Using MACE 0.3.16 with MACE-MPA-0+D3(BJ), we calculate the longitudinal speed of sound of 10 crystals that contain antimony one by one until one comes to 5.7 km/s, within 0.1 km/s.

Below is the volume per atom of each candidate, as obtained in earlier calculations.

| candidate | structure | volume per atom (Å³) |
|---|---|---|
| InAlSb2 | P-4m2 | 31.634 |
| InSb3Te4Se2 | Cm | 29.592 |
| Ba2GdSbO6 | Fm-3m | 15.439 |
| Na3SbS4 | I-43m | 22.216 |
| Al4SbAsP2 | R3m | 22.539 |
| GaBSbP | P3m1 | 19.254 |
| K3Ca2SbO6 | Fddd | 14.977 |
| Ba2InSbO6 | P4/mmm | 14.717 |
| GaInSb2 | R3m | 31.722 |
| Ba2LaSbO6 | Fm-3m | 16.379 |

The choice is guided by earlier results for crystals that contain antimony: where the volume per atom is larger, the longitudinal speed of sound is mostly lower.

1. The calculation for Ba2LaSbO6, the first candidate, yields a longitudinal speed of sound of 5.5 km/s.
2. Since the value is below the target, we turn to Ba2GdSbO6, with a smaller volume per atom of 15.439 Å³. It returns 5.7 km/s.

That meets the target of 5.7 km/s within the tolerance. The search ends here, after two runs.